The aim here is to find the biaxial strain in the (10-10) plane at which the band gap of Ga3As2P (P6_3mc) reaches 0.339 eV within 0.020 eV, using PBE calculations in GPAW. Runs are available at -0.8, 0, +0.8 and +1.6 % and at no other settings, which means the setting in question can only be one of these.

The search begins at 0 %, where the result is 0.487 eV.

Since the value is too high and one run cannot indicate the direction, a second calculation is carried out at +1.6 %, with a result of 0.197 eV.

A straight line through the last two runs reaches the target at about +0.82 %, so the nearest available setting, +0.8 %, is taken next and gives 0.341 eV.

This lies within the tolerance, so the search ends here after three runs.